This search targets a minimum direct gap of 1.489 eV, within 0.009 eV, for Cs2TiBr3Cl3 (R3m). The variable is the pressure, and PBE calculations in SIESTA 5.4.2 supply each value. Only the settings 0, 1.5, 3 and 4.5 GPa enter the calculations, so the answer must come from among them.

A first run at 1.5 GPa returns 1.605 eV. This is too high, and a single run does not show which way to go, so a second run follows at 4.5 GPa. It gives 1.491 eV. This meets the target of 1.489 eV within the tolerance, so no further runs are needed.